For Li2FeTe2 (P-4m2), the biaxial strain in the (001) plane is varied until the calculated density equals 4.18 g/cm³ within 0.01 g/cm³. All runs use SevenNet-l3i5 in SevenNet. Calculations are available only at the following settings: -1, -0.5, 0, +0.5 and +1 %.

At 0 %, the initial run gives 4.20 g/cm³. With the result too high, the next setting is chosen on the side indicated by physics: stretching a crystal usually lowers its density. The run at +0.5 % returns 4.18 g/cm³. This meets the tolerance, and the search is complete after two runs.